Selecting one of the crystals that contain cobalt by its bulk modulus

Calculations with PET-OMat-S in UPET 0.3.1 search 11 crystals that contain cobalt for a bulk modulus of 79 GPa, within 6 GPa. One candidate is calculated at a time.

Earlier calculations give the volume per atom of each candidate. The table below lists them.

```
candidate     structure  volume per atom (Å³)
FeCo6Pt           Fm-3m                11.706
CaMgCo4S8         F-43m                17.655
CoCu3              Cmmm                11.549
CoCu3        Cu3Au type                11.632
Fe3Co2Pd         P4/mmm                12.278
MnCo             P4/mmm                10.669
MnCoNi2B4            Pm                 7.986
Co4Ni3PtB4         Amm2                 9.175
CoIr2Sn3           Cmmm                19.362
CoCu2Au3Sn6       P-3m1                21.027
Al6Co2RhIr3       P-3m1                13.060
```

The search was guided by earlier results for crystals that contain cobalt. In these, the bulk modulus is mostly lower where the volume per atom is larger.

The first calculation, for CoIr2Sn3, gives 139 GPa. The result is above the target. So the next candidate has a larger volume per atom: CoCu2Au3Sn6, at 21.027 Å³. It gives 79 GPa. This crystal is the one sought. The search needed two runs in total.